Among 8 crystals of space group Cmmm, we look for an electronic permittivity of 2.891 within 0.080, computing each candidate with PBE in the unnamed plane-wave code. Earlier calculations give the band gap for every candidate, as the following table shows.

| candidate | band gap (eV) |
|---|---|
| Mg3ZnO4 | 3.18 |
| SnSiO4 | 1.83 |
| Cs2Rb3KBr6 | 3.98 |
| HfSnO4 | 2.16 |
| SiGeO4 | 2.72 |
| CsRb3K2Br6 | 3.92 |
| Ta2O5 | 2.22 |
| HfGeO4 | 1.50 |

Among crystals of space group Cmmm, a larger band gap has mostly gone together with a lower electronic permittivity in earlier results, and the search makes use of this. Candidate one is SiGeO4, which yields 3.977. To lower the result, we pick CsRb3K2Br6, whose band gap is larger at 3.92 eV. The calculation gives 2.836. This crystal is the one the search looks for, and the search ends after two runs.